Matching a required band gap within a set of crystals of three elements

Among 9 crystals of three elements, we look for one whose band gap is 2.317 eV, to within 0.100 eV. Each candidate is calculated in turn with revPBE, using VASP. Before these calculations were made, the structures were relaxed with r2SCAN, a different method.

For every candidate the mean atomic mass is already known, and the table below lists it.

```
candidate	structure	mean atomic mass (u)
Ge3SnTe4	Cm	105.9
ZrHf3O8	Cmmm	62.9
ScTaO4	Cmc2_1	48.3
Rb2PdC2	P-3m1	60.3
Zr2Nb3N5	R-3m	53.1
In2Ge2O7	Fd-3m	44.3
In3Au2Sn	R-3m	142.9
Ta4BC	I422	124.4
Mg4Zn3O7	C2/m	29.0
```

Earlier results for crystals of three elements show that those with a higher mean atomic mass mostly have a smaller band gap. This guides the choice of the next candidate. We begin with In2Ge2O7 and obtain 1.481 eV. To bring the value up, we move to a lower mean atomic mass and take Mg4Zn3O7, at 29.0 u. The calculation gives 2.311 eV. The result meets the target of 2.317 eV within the tolerance, and this crystal is the one sought.